## Finding the biaxial strain in the (100) plane that gives Nb2CN (Pmm2) a wanted in-plane stress

We want to find the biaxial strain in the (100) plane at which the in-plane stress of Nb2CN (Pmm2) reaches 6.84 GPa, within 1.00 GPa. To answer this, we run calculations with PBE in the unnamed code. Our runs are limited to the settings -2, -1, +1 and +2 %.

At -2 %, our first run yields -14.34 GPa.

So far the result is too low. We know that more stretching needs more tensile stress. This points to +1 %, which yields 6.35 GPa.

This lies within the tolerance of the target, so the search ends after two runs.